We searched for the pressure that brings the Young's modulus of TiAl3 (I4/mmm) to 215 GPa within 2 GPa, using PET-OMAD-S in UPET 0.3.1. No setting other than 0, 1.5, 3 and 6 GPa can be run.

At 0 GPa, the starting value is 194 GPa. Since the first run was already at an end of the range and came out too low, all remaining settings lie on one side. 3 GPa is next and gives 214 GPa. This lies close enough to the target of 215 GPa, and the search is complete after two runs.